We look for a formation energy of −1.9087 eV/atom, to within 0.1000 eV/atom, among 13 crystals that contain titanium, calculating the candidates one by one with PBEsol in SIESTA. Before starting, we gather the volumes per atom of the candidates from earlier calculations, as shown in the table below.

\begin{tabular}{lrr}
\hline
candidate & structure & volume per atom (Å³) \\
\hline
TiAlAu & half-Heusler & 18.5 \\
TiNbAl4CuRu & P-4m2 & 14.8 \\
Hf2TiMoO8 & P2 & 12.9 \\
TiZn2Co & Heusler & 12.7 \\
TiHI & P6\_3/mmc & 23.8 \\
TiZnCl6 & R-3 & 20.9 \\
TiNb2Al9 & C2/m & 15.7 \\
HfTiN2 & P-6m2 & 10.4 \\
TiPd2PtSi3Ge & Pm & 15.2 \\
SrCaTi2O6 & I-42m & 11.5 \\
TiSnO2 & P-6 & 14.0 \\
Ti3Si3N8 & Pm & 12.0 \\
Ti2SO3 & Amm2 & 12.1 \\
\hline
\end{tabular}

Previous results for crystals that contain titanium point to a simple trend, in which those with a larger volume per atom mostly also have a higher formation energy. The choice of candidates follows this trend.

Ti2SO3 goes first, with a formation energy of −2.6648 eV/atom. The value is too low. TiNbAl4CuRu has a larger volume per atom, namely 14.8 Å³, so it comes next, giving −0.2985 eV/atom. A linear estimate from the last two results places the target near a volume per atom of 13.0 Å³. The closest remaining candidate is Hf2TiMoO8, at 12.9 Å³, which gives −3.0326 eV/atom. From the last two results, a straight line reaches the target at a volume per atom of about 13.7 Å³. We take TiSnO2 (14.0 Å³), the nearest remaining candidate, and get −1.9615 eV/atom. So this is the crystal in question, and no further candidates need to be checked.